The thickness of a film with (11-20) faces that brings the electron affinity of MgBeSe2 (P3m1) to 2.906 eV ± 0.002 eV is sought, using PBEsol in VASP 6.6.1. The available settings are limited to 5.8, 7.8, 9.7 and 11.6 Å. No other values can be run.

Starting at 11.6 Å gives 2.899 eV.

The opening run at the end of the available range fell short of the target. With one side excluded, 7.8 Å is tried next. It gives 2.988 eV.

Next is 9.7 Å, between 7.8 Å and 11.6 Å, which bracket the target. It gives 2.905 eV.

This is close enough to 2.906 eV. The search is complete.